Finding the biaxial strain in the (001) plane that gives B2AsN (P-4m2) a target minimum direct gap

The question here is at which biaxial strain in the (001) plane the minimum direct gap of B2AsN (P-4m2) reaches 0.83 eV, within 0.01 eV, and we answer it with HSE06 calculations in VASP. The geometries were taken from an earlier relaxation with r2SCAN. Because runs can only be done at -2, -1, 0, +1 and +2 %, the question has to be settled at one of these settings.

A first run at 0 % comes out at 0.78 eV.

That is below the target. To see which way the value moves, we also ran at -2 % and obtained 0.74 eV.

Fitting a straight line through the two most recent results gives about +2.5 %, and the nearest setting, +2 %, yields 0.84 eV.

This lies within the tolerance of the target, so the search ends here, after three runs.

The runs discussed so far are summarised below, from first to last.

```json
[
  {"strain (%)": 0, "minimum direct gap (eV)": 0.78},
  {"strain (%)": -2, "minimum direct gap (eV)": 0.74},
  {"strain (%)": 2, "minimum direct gap (eV)": 0.84}
]
```